A worked search: matching a target shear modulus among crystals of space group C222_1

Here we search 13 crystals of space group C222_1 for one with a shear modulus of 24.5 GPa, with a tolerance of 2.0 GPa. Each step is a MACE-MPA-0 calculation in MACE for a single candidate. Here is the mean nearest-neighbour distance for each candidate, as found in earlier calculations.

| candidate | mean nearest-neighbour distance (Å) |
|---|---|
| SiCO4 | 1.432 |
| GaIn2Sb3 | 2.750 |
| AlGaBP3 | 2.142 |
| AlGaBAs3 | 2.258 |
| Na2MgSiO4 | 1.862 |
| AlGaBN3 | 1.714 |
| NaLiAl2S4 | 2.336 |
| SiGeO4 | 1.655 |
| Zn5Te2SeS2 | 2.480 |
| GePb3C2 | 2.402 |
| Li2AlGaO4 | 1.841 |
| AlPO4 | 1.573 |
| GeSn3C2 | 2.294 |

When we look at earlier results for crystals of space group C222_1, a larger mean nearest-neighbour distance tends to go with a lower shear modulus. That gives us a sensible way to choose. To begin, we take Zn5Te2SeS2, which gives 22.2 GPa. We are below the target, so we go to GePb3C2, whose mean nearest-neighbour distance of 2.402 Å is smaller. This gives 24.1 GPa. This is within the tolerance of the target, so this crystal is the one we were looking for.